### Which of the films that contain oxygen reaches the wanted electron affinity

The aim here is to find which of 11 films that contain oxygen has an electron affinity of 3.35 eV within 0.09 eV, calculating the electron affinity with PBEsol in SIESTA for one candidate at a time.

The following table gathers the band gap of the candidates, taken from earlier calculations.

<table>
<tr><th>candidate</th><th>crystal structure</th><th>film</th><th>band gap (eV)</th></tr>
<tr><td>Li2NbBiO6(11-20)</td><td>R-3</td><td>7.8 Å</td><td>0.945</td></tr>
<tr><td>AlAgO2(11-20)</td><td>P6_3/mmc</td><td>7.2 Å</td><td>1.525</td></tr>
<tr><td>LaYO3(11-20)</td><td>P-3m1</td><td>3.8 Å</td><td>3.220</td></tr>
<tr><td>In2O3(0001)</td><td>R-3c</td><td>12.3 Å</td><td>1.232</td></tr>
<tr><td>TaAlO4(001)</td><td>P2/c</td><td>7.3 Å</td><td>2.923</td></tr>
<tr><td>ZrHfSO3(010)</td><td>–</td><td>10 Å, S at the surface</td><td>2.295</td></tr>
<tr><td>Al3InO6(100)</td><td>–</td><td>12 Å, In at the surface</td><td>3.212</td></tr>
<tr><td>LiInO2(11-20)</td><td>R-3m</td><td>6.4 Å</td><td>1.408</td></tr>
<tr><td>ZrHfO4(010)</td><td>Pc</td><td>10.1 Å</td><td>3.398</td></tr>
<tr><td>Bi2O3(010)</td><td>P2_1/c</td><td>16.2 Å</td><td>1.823</td></tr>
<tr><td>RbBrO3(11-20)</td><td>R3m</td><td>12.3 Å</td><td>3.523</td></tr>
</table>

Since earlier results for films that contain oxygen mostly pair a larger band gap with a smaller electron affinity, candidates were chosen with this in mind.

1. LaYO3(11-20) is taken first, and its electron affinity comes to 0.98 eV.
2. Being too low, the result leads to LiInO2(11-20), a candidate with a smaller band gap of 1.408 eV. Its calculation gives 4.01 eV.
3. From a straight line through the last two results, the target should lie at a band gap of about 1.803 eV. Among the remaining crystals, Bi2O3(010), at 1.823 eV, is closest and gives 3.13 eV.
4. A linear estimate from the two latest results places the target near a band gap of 1.719 eV, so AlAgO2(11-20), whose band gap of 1.525 eV is the closest among those remaining, is next. It gives 3.83 eV.

After four runs, the search closes without finding the crystal. The rule that guided it, applied to the values obtained, calls for a band gap from 1.525 eV to 1.823 eV, but no remaining candidate has a band gap in that range. The closest value came from Bi2O3(010), which gave 3.13 eV.